## How to find the pressure that gives Al2GaInN4 (P-42m) a wanted lattice parameter a

We want to find the pressure at which Al2GaInN4 (P-42m) has a lattice parameter a of 4.537 Å, allowing 0.003 Å either way. Each run is a calculation with PBE in VASP. Runs are available at 0, 2.5, 5 and 7.5 GPa and at no other settings.

A first calculation at 0 GPa yields 4.598 Å. The result is too high, and pressure usually shortens the lattice parameters. Following that, we choose 2.5 GPa for the next run and obtain 4.577 Å. From a linear estimate through the last two runs we get about 7.3 GPa, so we run at the nearest available setting, 7.5 GPa. It gives 4.538 Å. We are now close enough to the target of 4.537 Å, and the search is complete after three runs.